The task is to find the biaxial strain in the (001) plane at which the density of VCr4CuS8 (F-43m) reaches 3.969 g/cm³, within 0.010 g/cm³. Calculations with MACE-MPA-0 in MACE 0.3.16 answer this. Calculations are available only at -3, -1.5, 0, +1.5 and +3 %.

A first calculation at 0 % yields 3.851 g/cm³. A result that is too low calls for a change of setting. The change is chosen because stretching a crystal usually lowers its density. -1.5 % is taken next. It yields 3.905 g/cm³. A linear estimate from the last two runs puts the target near -3.3 %. The closest setting that can be used is -3 %. The run there gives 3.967 g/cm³. The result matches the target of 3.969 g/cm³ within the tolerance. No further run is needed.